We want the share of Ga replaced by In at which AlGaTe2 (single layer) has an in-plane Young's modulus of 54.9 N/m. A tolerance of 0.4 N/m is allowed. The runs use PBE in the unnamed plane-wave code. The setting is limited to a fixed set. It can take 0, 33.3, 66.7 and 100 %, and nothing in between.

The search begins at 33.3 %, where the value is 51.6 N/m. That is below the target. A single run cannot tell the direction, so we also try 66.7 %. It gives 48.7 N/m. The change was in the wrong direction. We switch sides and run at 0 %. It gives 54.7 N/m. The result lies within the tolerance, so the search is over.